Cs2AgSbI6 (P4/mmm): finding the pressure that gives the wanted lattice parameter a

At what pressure does the lattice parameter a of Cs2AgSbI6 (P4/mmm) reach 5.87 Å, within 0.02 Å? We answer this with PBE+D3(BJ) calculations in CP2K. The calculations can be done at 0, 2, 4 and 6 GPa. No other settings are available.

At 6 GPa, the first run gives 5.69 Å. The last value was too low. Since pressure usually shortens the lattice parameters, the right move is toward 4 GPa. The result there is 5.77 Å. The linear estimate from the last two runs is about 1.5 GPa. The nearest setting is 2 GPa. There we get 5.88 Å. That is within the tolerance, so the search stops here.

The table below lists all of these runs, in the order they were made.

```
pressure (GPa),a (Å)
6,5.69
4,5.77
2,5.88
```